### Selection from films with (110) faces by ionisation energy

This search looked among 13 films with (110) faces for one with an ionisation energy of 5.949 eV, within 0.080 eV, calculating one candidate after another with PBEsol in VASP.

Earlier calculations had already given the band gap of every candidate. These values are listed below.

```
candidate,crystal structure,film,band gap (eV)
BPC2(110),P222_1,8.6 Å,0.3
HgS(110),zinc blende,6.3 Å,0.9
LaTaN2O(110),Fmmm,11.2 Å,1.1
Th5Si5S4O16(110),–,"13 Å, S at the surface",2.1
YSc3InN5(110),I4mm,9.2 Å,0.7
CdTe(110),zinc blende,11.4 Å,1.3
RbBr(110),rock salt,19.4 Å,3.8
Pb2TeSe(110),P4mm,12.7 Å,0.6
SiTe2(110),I-42d,20.0 Å,0.9
MgS(110),rock salt,20.1 Å,1.8
BaTe(110),rock salt,19.7 Å,1.2
Sc4AlN5(110),I4/m,14.7 Å,0.5
LiAgCl2(110),P4/mmm,10.7 Å,1.3
```

Among films with (110) faces, earlier results had shown that the ionisation energy was mostly higher where the band gap was larger. The candidates were picked with this in mind. The first candidate was LiAgCl2(110), with an ionisation energy of 5.092 eV. Since the value fell short of the target, Th5Si5S4O16(110), with its larger band gap of 2.1 eV, was taken next, giving 5.942 eV. That result was within the tolerance, and the search among the crystals ended with this one.